## What biaxial strain in the (001) plane gives Y2Mn2O7 (Fd-3m) the strain normal to the plane we want?

The aim is to find the biaxial strain in the (001) plane that gives Y2Mn2O7 (Fd-3m) a strain normal to the plane of 0.61 %, within 0.10 %. This is worked out with a series of calculations using SevenNet-l3i5 in SevenNet 0.13.0. The possible settings are -1.5, -0.75, +0.75 and +1.5 %. Runs at other values are not an option.

We start at +0.75 % and get -0.61 %.
With the current value too low, we can use a simple physical fact. A crystal that is stretched in a plane usually gets thinner across it. Following this, the search moves to -1.5 % and obtains 1.23 %.
A linear estimate from the last two runs points to about -0.74 %. The nearest setting we can use is -0.75 %, and it gives 0.61 %.
With this result inside the tolerance, the search is complete after three runs.